A search of crystals that contain manganese for a specified maximum atomic spin moment

Using PBEsol in FLEUR, the maximum atomic spin moment is calculated for one candidate after another, in order to find which of 8 crystals that contain manganese reaches 3.243 μB within 0.050 μB. All calculations use crystal structures that had previously been relaxed with r2SCAN. Earlier calculations provide the density of states near the Fermi level for every candidate, as shown below.

| candidate | DOS within 0.2 eV of the Fermi level (states/eV per atom) |
|---|---|
| MnGaPt2 (Heusler) | 0.52 |
| MnAu2Sn (Heusler) | 0.30 |
| MnGaPd2 (Heusler) | 0.49 |
| MnPtBi (P4_2/mmc) | 0.51 |
| SrMnCuAs2 (I-4m2) | 0.33 |
| ThMn2 (I4/mmm) | 1.45 |
| MnCoPdPt (Pmmm) | 1.23 |
| MnB (I4_1/amd) | 0.71 |

The choice is guided by earlier results for crystals that contain manganese: where the density of states near the Fermi level is higher, the maximum atomic spin moment mostly takes a smaller value.

The first crystal calculated is MnAu2Sn, with a result of 4.020 μB. To lower the result, the search moves to a higher density of states near the Fermi level: MnB, with 0.71 states/eV per atom, gives 1.791 μB. The last two results suggest, by a linear estimate, a density of states near the Fermi level of about 0.44 states/eV per atom. MnGaPd2 is closest among those left, at 0.49 states/eV per atom. It yields 3.746 μB. A straight line through the last two results puts the target at a density of states near the Fermi level of about 0.55 states/eV per atom. Of the crystals left, MnGaPt2 comes nearest, with 0.52 states/eV per atom. It gives 3.671 μB. The search therefore ends without a match. On the evidence of the results so far and the rule that guided the search, the wanted crystal should have a density of states near the Fermi level between 0.52 states/eV per atom and 0.71 states/eV per atom, yet none of the untried candidates falls within that interval. The closest value obtained was that of MnGaPt2, at 3.671 μB.